There are 13 crystals of space group P4/mmm to choose from. We look for one with a maximum zone-centre phonon frequency without LO shift of 645.07 cm⁻¹, within 30.00 cm⁻¹, calculating one candidate at a time with SCAN in VASP 6.6.1.

For each candidate, the volume per atom is already known from previous calculations. The table below shows these values.

```
candidate   volume per atom (Å³)
Ba2ZrSnO6                  14.47
SnPb3Te3Se                 32.37
ZrAl2PbO6                  10.07
CaZrAl2O6                   9.68
Pb2TeS                     30.57
Sn2TeS                     28.41
InAlN2                     10.70
SrZrAl2O6                   9.97
TaAl                       16.30
YScN2                      13.13
MgZrAl2O6                   9.44
HfTa                       19.44
Pb2SeS                     27.69
```

Among crystals of space group P4/mmm, a larger volume per atom has in earlier results mostly gone together with a lower maximum zone-centre phonon frequency without LO shift. The search draws on this tendency.

For Pb2SeS, the first candidate, the calculation yields 87.95 cm⁻¹.

The result falls short of the target. We therefore turn to YScN2, whose volume per atom of 13.13 Å³ is smaller. Its value is 541.01 cm⁻¹.

The straight line through the previous two results points to a volume per atom of about 9.79 Å³. The nearest candidate left is CaZrAl2O6, whose volume per atom is 9.68 Å³. The result is 844.97 cm⁻¹.

The last two results define a straight line. It reaches the target at a volume per atom of roughly 11.95 Å³, so InAlN2, at 10.70 Å³, is next. Its value is 679.42 cm⁻¹.

After four runs, the search has not found the wanted crystal. The results and the guiding rule place its volume per atom between 10.70 Å³ and 13.13 Å³, with 645.07 cm⁻¹ as the aim. No untried candidate falls in this interval. The nearest value came from InAlN2, with 679.42 cm⁻¹.